### The pressure that gives Re (hcp) a chosen mean nearest-neighbour distance

The aim is to find the pressure at which the mean nearest-neighbour distance of Re (hcp) reaches 2.722 Å, within 0.001 Å. Calculations with PBEsol in Quantum ESPRESSO answer this. Only the settings 0, 2, 4, 6 and 8 GPa were available for the runs.

At 0 GPa, the calculation yields 2.731 Å.

The result so far is too high. It is known that pressure usually brings the atoms closer together. The next run therefore uses 4 GPa. It gives 2.722 Å. This value meets the target of 2.722 Å within the tolerance. The search is complete.